### Target work function: a search over sheets that contain tin

Calculations with PBE in CP2K are run on 11 sheets that contain tin, one after the other, until one has a work function of 4.3 eV within 0.1 eV. The mean nearest-neighbour distance of each candidate is known from earlier calculations:

```
candidate	mean nearest-neighbour distance (Å)
WSnSe4	2.588
NbSn3S8	2.549
MoSnS4	2.463
TaSnTe2S2	2.645
Nb2SnSe6	2.666
TiW2SnSe4S4	2.487
Nb2SnS6	2.530
WSnS4	2.451
SnTe5	2.972
ReSnS4	2.431
Nb2SnTe6	2.877
```

For sheets that contain tin, a larger mean nearest-neighbour distance mostly goes with a smaller work function. The choice of candidate follows this.

The search begins with WSnSe4. The calculated work function is 5.3 eV. This is too high. A crystal with a larger mean nearest-neighbour distance is next: Nb2SnTe6, with 2.877 Å. It gives 4.2 eV. This crystal is the one that was looked for.